Which of 13 crystals of space group P6_3/mmc has a mean nearest-neighbour distance of 1.975 Å, within 0.030 Å? Candidates were calculated one at a time with PBEsol in VASP 6.6.1. The table below lists the known mean atomic mass of each candidate.

\begin{tabular}{lr}
\hline
candidate & mean atomic mass (u) \\
\hline
RbNbBr3 & 83.62 \\
YInCd2O5 & 56.50 \\
ScNb2 & 76.92 \\
CsCuBr3 & 87.23 \\
InTe & 121.21 \\
TaC & 96.48 \\
KNbS2 & 49.03 \\
RuB2 & 40.90 \\
CsMgBr3 & 79.39 \\
Sn & 118.71 \\
NiAs & 66.81 \\
FeMoSn & 90.17 \\
Ti2PbC & 78.74 \\
\hline
\end{tabular}

Previous results for crystals of space group P6_3/mmc indicated that the mean nearest-neighbour distance mostly rose with the mean atomic mass, those with a higher mean atomic mass having a larger mean nearest-neighbour distance. The search followed this.

1. For YInCd2O5, the first candidate, the mean nearest-neighbour distance came out as 2.165 Å.
2. Since the value exceeded the target, RuB2, with its lower mean atomic mass of 40.90 u, was taken next, giving 1.957 Å.

That result was within the tolerance, and the search among the crystals ended with this one.